Substitution energy as a selection criterion for lead-doped crystals

The task is to find, among 10 lead-doped crystals, one with a substitution energy of 2.1 eV to within 0.2 eV. Candidates are calculated one by one with PBEsol in the unnamed code. The following table gives, for each candidate, the change in volume per atom as found in earlier calculations.

| candidate | crystal structure | defect | change in volume (%) |
|---|---|---|---|
| NaZnAs | P4/nmm | Pb-doped, cell of 24 atoms | 6.749 |
| Ag6Au7 | R-3m | Pb-doped, cell of 52 atoms | 1.011 |
| CuAsS | Pnma | Pb-doped, cell of 48 atoms | 1.148 |
| In2Si2O7 | C2/m | Pb-doped, cell of 33 atoms | 1.903 |
| Ag2SiTe3 | Cmc2_1 | Pb-doped, cell of 36 atoms | 0.716 |
| Ti2O3 | R-3c | Pb-doped, cell of 40 atoms | 2.999 |
| MnAl12 | Im-3 | Pb-doped, cell of 26 atoms | 3.177 |
| Cd2Sn2Sb3P | C2 | Pb-doped, cell of 32 atoms | 0.580 |
| Zr5HfN6 | P-1 | Pb-doped, cell of 24 atoms | 3.549 |
| Ga4SbAs2N | Pmm2 | Pb-doped, cell of 32 atoms | 2.490 |

For lead-doped crystals, earlier calculations indicate that the substitution energy is mostly higher where the change in volume per atom is larger. The selection of candidates follows this trend.

Pb-doped Ag2SiTe3 is taken first. Its substitution energy is 0.4 eV. The result falls short of the target. The next candidate is therefore Pb-doped In2Si2O7, whose change in volume per atom is larger at 1.903 %, and it yields 2.2 eV. As the value meets the target of 2.1 eV within the tolerance, the search ends with this crystal.